# Which of the crystals that contain lead had the wanted elastic constant C11

To find which of 12 crystals that contain lead reached an elastic constant C11 of 117.66 GPa, within 10.00 GPa, candidates were calculated singly with MACE-MPA-0 in MACE. Earlier calculations had already given the formation energy of each candidate, as listed below.

| candidate | structure | formation energy (eV/atom) |
|---|---|---|
| Li9Pb4 | P6_3/mmc | -0.28 |
| LiScPb2O6 | P-31m | -1.73 |
| PbTiO3 | cubic perovskite | -2.43 |
| Ge2Sn5Pb3 | R3m | 0.17 |
| SnPb6Se7 | I4/mmm | -0.55 |
| BaPbO2 | P4/mmm | -1.84 |
| SrPbO2 | P4/mmm | -1.99 |
| GeSn2Pb2 | R3m | 0.17 |
| Si9Pb | I-4m2 | 0.13 |
| La2SnPbO6 | R-3 | -2.53 |
| GeSnPb7C7 | P3m1 | 1.22 |
| Ti2SnPbO6 | P4/mmm | -2.39 |

For crystals that contain lead, earlier results suggested that a higher formation energy usually meant a lower elastic constant C11, so the search followed that lead.

The search began with PbTiO3, which gave 285.61 GPa. Too high, and the search moved to a higher formation energy, choosing Ge2Sn5Pb3 (0.17 eV/atom), which gave 45.43 GPa. The last two points, on a straight line, placed the target at a formation energy of about -0.61 eV/atom. Among those left, SnPb6Se7 with -0.55 eV/atom came closest. Its result was 71.34 GPa. According to a linear estimate, the target corresponded to a formation energy of about -1.84 eV/atom. The best match left was BaPbO2, at -1.84 eV/atom, giving 118.27 GPa. This crystal met the target, and the search ended there.